The question was which of 16 crystals of space group R3m has a maximum zone-centre phonon frequency without LO shift of 179 cm⁻¹, within 30 cm⁻¹. We calculated the maximum zone-centre phonon frequency without LO shift for one candidate at a time with PET-MAD-S 1.6 in UPET. Each candidate's bulk modulus had been calculated earlier. These values are given below.

| candidate | bulk modulus (GPa) |
|---|---|
| HgZnTe2 | 42.6 |
| Al7P3N4 | 131.4 |
| GaInSbN | 69.4 |
| AlIn6P7 | 66.8 |
| Ga2SbAs | 56.2 |
| Al7As6P | 69.5 |
| TiSi4C5 | 197.2 |
| SiGe9 | 64.1 |
| In5As3P2 | 59.3 |
| AlCuTe2 | 50.6 |
| Ge2SnN4 | 211.6 |
| Ti4TaC2N3 | 253.8 |
| AlCuSeS | 60.4 |
| Hg5Te2Se2S | 42.6 |
| NbWC | 258.2 |
| Ga3In2Sb4P | 47.4 |

We used a trend from earlier results for crystals of space group R3m: those with a higher bulk modulus mostly have a higher maximum zone-centre phonon frequency without LO shift. The search began with TiSi4C5. Its maximum zone-centre phonon frequency without LO shift was 891 cm⁻¹. The value was above the target. We moved to a lower bulk modulus and took HgZnTe2 (42.6 GPa), which gave 173 cm⁻¹. This crystal met 179 cm⁻¹, which ended the search after two runs.